Finding the biaxial strain in the (0001) plane at which TlSe (P6_3/mmc) reaches a target mean nearest-neighbour distance

The mean nearest-neighbour distance of TlSe (P6_3/mmc) is to reach 2.855 Å, within 0.001 Å, by a suitable choice of biaxial strain in the (0001) plane. Calculations with PET-OMAD-S in UPET 0.3.1 find it. Only the settings -0.5, 0, +0.5 and +1 % can be used for runs.

At 0 %, the first run gives 2.864 Å. One run above the target fixes no direction, so a second is made at +1 %, giving 2.848 Å. The last two runs, joined by a straight line, meet the target at about +0.56 %. At +0.5 %, the nearest setting, the result is 2.855 Å. This is within the tolerance, and the search stops here, after three runs.